Controlling the mean nearest-neighbour distance of Ag (hcp) with the thickness of a film with (10-10) faces

The question is at which thickness of a film with (10-10) faces the mean nearest-neighbour distance of Ag (hcp) reaches 2.858 Å, within 0.001 Å. I answered it with EAM calculations in LAMMPS. We can run the calculations at 7.5, 9.9, 12.4 and 14.9 Å and at no other setting.

The first run is at 7.5 Å and gives 2.851 Å. The opening run was at the limit of the settings and gave too low a value. All other settings are therefore on the same side, and 9.9 Å came next. It returned 2.858 Å. The value is acceptably close to 2.858 Å, so no further runs are needed.